### Setting the density of SnO2 (rutile) by adjusting the biaxial strain in the (001) plane

This page records a search for the biaxial strain in the (001) plane at which the density of SnO2 (rutile) comes to 6.534 g/cm³, with a tolerance of 0.020 g/cm³. All runs use PBE in CP2K 2026.2. Any answer must be taken from the settings that can actually be run, which are -3, -2, -1 and 0 %.

At −3 %, the first value obtained is 6.763 g/cm³. The current value is too high. It is known that stretching a crystal usually lowers its density, so −1 % is the sensible next step. The run at −1 % gives 6.588 g/cm³. Drawing a straight line through the last two results puts the target at roughly −0.4 %. We therefore run at 0 %, the closest setting available, and get 6.500 g/cm³. None of the available settings is within the tolerance. The target, 6.534 g/cm³, falls between the results for −1 % and 0 %, and these two are neighbours. Of the two, 0 % is closer, with 6.500 g/cm³. Drawing a straight line between the two results gives about −0.4 % for the target.